We seek, among 13 crystals that contain gallium, one with a minimum direct gap of 1.54 eV (tolerance 0.10 eV). Candidates are calculated one by one with LDA in GPAW 26.7.0. All structures were first relaxed using r2SCAN.

For every candidate the mean atomic mass is known in advance:

| candidate | structure | mean atomic mass (u) |
|---|---|---|
| LuAlGa2S6 | R3 | 53.4 |
| AlGaInP3 | Imm2 | 50.7 |
| ScAl3Ga4N8 | Pm | 32.3 |
| ScGa3N4 | Pm | 38.8 |
| GaInF6 | R-3 | 37.3 |
| GaAlP2 | Pmn2_1 | 39.7 |
| Ga3Ru | P4_2/mnm | 77.6 |
| GaIn5P6 | P3m1 | 69.1 |
| GaInTeSe | Ima2 | 97.8 |
| AlGa3As3P | Amm2 | 61.5 |
| Ga4Br7 | R-3m | 76.2 |
| Ga5As2P3 | C2 | 59.1 |
| LuAlGa2Se6 | R3 | 81.5 |

For crystals that contain gallium, earlier results show the minimum direct gap is mostly smaller where the mean atomic mass is higher. That points the way.

First, AlGa3As3P: 0.79 eV. Since the value falls short of the target, we choose a lower mean atomic mass: AlGaInP3 (50.7 u), which gives 1.31 eV. From the last two results, a straight line places the target at about 45.9 u in mean atomic mass. We take GaAlP2 (39.7 u) and obtain 1.47 eV. GaAlP2 meets the target with 1.47 eV, after three runs.